## Search over biaxial strain in the (001) plane for a wanted band gap of Ga2InAs3 (I-4m2)

Sought: the biaxial strain in the (001) plane at which Ga2InAs3 (I-4m2) has a band gap of 0.52 eV, within 0.01 eV. Calculations with r2SCAN in VASP. The structures used had been relaxed with PBEsol. Runs are possible only at -1.2, 0, +1.2 and +2.4 %.

Starting at 0 %, the result is 0.50 eV. Too low, direction unknown from one run. Second run at −1.2 % gives 0.55 eV. No setting meets the target of 0.52 eV. The neighbouring settings −1.2 % and 0 % bracket it, but neither is within tolerance. Closest is 0 % with 0.50 eV. A linear interpolation reaches the target at about −0.5 %.